# Films with (11-20) faces that contain sulfur: screening for a given ionisation energy

Among 12 films with (11-20) faces that contain sulfur, I wanted one with an ionisation energy of 4.418 eV, to within 0.070 eV. The ionisation energy was calculated with r2SCAN in the unnamed plane-wave code for one candidate at a time. The mean nearest-neighbour distance of each candidate is already known from earlier calculations, and I list it in the table below.

```
candidate             crystal structure                     film  mean nearest-neighbour distance (Å)
Pb5Te2Se2S(11-20)                   R3m                    6.6 Å                               2.8006
Zn7Al7Sb2P5S7(11-20)                  –  13 Å, Sb at the surface                               2.3126
Cd4TeS3(11-20)                     R-3m                    3.9 Å                               2.5218
KBiS2(11-20)                       R-3m                   10.2 Å                               2.8118
Zn2Cd3Se2S3(11-20)                  R3m                    4.0 Å                               2.3741
Hg3TeS2(11-20)                     P3m1                    6.6 Å                               2.5616
MgCdS2(11-20)                      P3m1                    8.1 Å                               2.4215
In4CdSb4S(11-20)                    R3m                    9.1 Å                               2.7195
Be4CdSe2S3(11-20)                   R3m                    5.4 Å                               2.1155
Zn3CdS4(11-20)                        –    8 Å, S at the surface                               2.3050
Hg2SeS(11-20)                      P3m1                   10.6 Å                               2.5551
HgGeS(11-20)                       P3m1                   10.7 Å                               2.5164
```

The choice follows a trend seen earlier among films with (11-20) faces that contain sulfur, where a larger mean nearest-neighbour distance mostly goes with a lower ionisation energy.

I started with Hg2SeS(11-20), which gives 5.728 eV.

Since the result is above the target, I picked KBiS2(11-20), with a larger mean nearest-neighbour distance of 2.8118 Å. Its result is 4.457 eV.

That matches the target of 4.418 eV within the tolerance, so this crystal is the one, found after two runs.